We want the pressure at which MnFeNi6 (P4/mmm) has a lattice parameter c of 14.14 Å, within 0.01 Å. The calculations for this are done with MEAM in LAMMPS 22 Jul 2025. For this question, the runs are limited to 0, 2.5, 5 and 10 GPa. Other settings cannot be computed here.

For a start, we try 0 GPa, which gives 14.27 Å. The current result is too high. We can use what we know, namely that pressure usually shortens the lattice parameters, to pick 2.5 GPa as the next setting. It gives 14.21 Å. With a straight line through the two latest results, we expect the target near 5.4 GPa. The nearest setting we have is 5 GPa, and there we get 14.15 Å. This result is within the tolerance, and we are done after three runs.

Here are all the runs from this walkthrough, shown in the order we ran them.

| pressure (GPa) | c (Å) |
|---|---|
| 0 | 14.27 |
| 2.5 | 14.21 |
| 5 | 14.15 |